## Crystals of two elements: picking a crystal by its density

Find one of 11 crystals of two elements whose density is 4.723 g/cm³, within 0.100 g/cm³. You compute the candidates one after another using r2SCAN+D3(BJ) in VASP.

The table gives the mean atomic mass, already known, for every candidate.

```
candidate,structure,mean atomic mass (u)
Ga2Se5,C2/m,76.33
SnO,Pmn2_1,67.35
InTe,P6_3/mmc,121.21
MgO,wurtzite,20.15
AsTe,NiAs type,101.26
GaTe,R-3m,98.66
CuS,zinc blende,47.80
RbN3,P4/mmm,31.87
Cu3N,ReO3 type,51.16
RuO4,P-43n,33.01
TeSe2,C2,95.18
```

We pick candidates with a simple rule that holds for crystals of two elements: a higher mean atomic mass usually comes with a higher density.

The first candidate is MgO, and its density comes out as 2.896 g/cm³. To raise the value, you take Ga2Se5, with a higher mean atomic mass (76.33 u), and obtain 5.101 g/cm³. From a linear estimate, the target sits at a mean atomic mass of about 66.70 u. SnO, with 67.35 u, is the nearest candidate left and gives 5.825 g/cm³. SnO goes against the rule of thumb and takes the value further from the target. Clearly the mean atomic mass alone does not decide, and you carry on. Since the value exceeds the target, RuO4 comes next, with a lower mean atomic mass of 33.01 u. It gives 3.779 g/cm³. A straight line through the last two results puts the target at a mean atomic mass of about 48.85 u. Of the candidates left, CuS comes nearest with 47.80 u, and it gives 4.699 g/cm³. The value is close enough to 4.723 g/cm³, so this crystal is the answer.